Search among crystals of space group R3m for a specified shear modulus

To find which of 11 crystals of space group R3m has a shear modulus of 29.4 GPa within 2.0 GPa, calculations with PBE in the unnamed plane-wave code were carried out candidate by candidate. Earlier calculations have provided the mean nearest-neighbour distance for each candidate. These values are given below.

| candidate | mean nearest-neighbour distance (Å) |
|---|---|
| GaBP2 | 2.0843 |
| Al2GaIn2P5 | 2.4169 |
| YSc2AlN4 | 2.2346 |
| Al2Ga3AsP4 | 2.3933 |
| Pb4TeSeS2 | 3.0697 |
| K4ZnSbAs | 3.0247 |
| HfAlWC | 2.3308 |
| GaIn3As2P2 | 2.5343 |
| Be3HgTe2S2 | 2.3259 |
| GaIn4P5 | 2.5181 |
| In2SbAs | 2.7418 |

The selection was guided by earlier results for crystals of space group R3m, in which a larger mean nearest-neighbour distance is mostly accompanied by a lower shear modulus.

For K4ZnSbAs, the first candidate, the calculation gave 6.3 GPa. Too low a result led to the choice of a crystal with a smaller mean nearest-neighbour distance, namely In2SbAs (2.7418 Å), which yielded 21.1 GPa. By a linear estimate from the two latest results, the target corresponds to a mean nearest-neighbour distance of about 2.5831 Å. The closest remaining candidate, GaIn3As2P2 at 2.5343 Å, yielded 30.7 GPa. The result matches the target of 29.4 GPa, and the search among the crystals was ended.